The aim is a mean nearest-neighbour distance of 1.9750 Å (tolerance 0.0007 Å) for Si9GeC4 (Cm), to be reached by varying the biaxial strain in the (100) plane. Calculations use r2SCAN in the unnamed plane-wave code. Only the settings 0, +0.5, +1 and +1.5 % are admissible for the calculations.

We start at +1 % and obtain 1.9696 Å.

The value obtained so far is too low. It is known that stretching a crystal usually moves its atoms apart, so the search moves to +1.5 % and obtains 1.9747 Å.

The search is complete after two runs, since this value matches the target within the tolerance.